TiMo (Cmmm): finding the pressure that gives the wanted lattice parameter a

This entry records a search over pressure for TiMo (Cmmm). The target is a lattice parameter a of 3.1276 Å, within 0.0040 Å, and each run is a PBE calculation in GPAW 26.7.0. The available runs cover 0, 4, 8, 12 and 16 GPa and nothing in between.

At 0 GPa the result is 3.1743 Å. With the value too high, I used what is known from physics: pressure usually shortens the lattice parameters. That pointed me to 4 GPa, and the run gave 3.1495 Å. The linear estimate from the last two points is 7.5 GPa. I take 8 GPa as the nearest available setting. It gives 3.1269 Å. That is within the tolerance, so I ended the search here after three runs.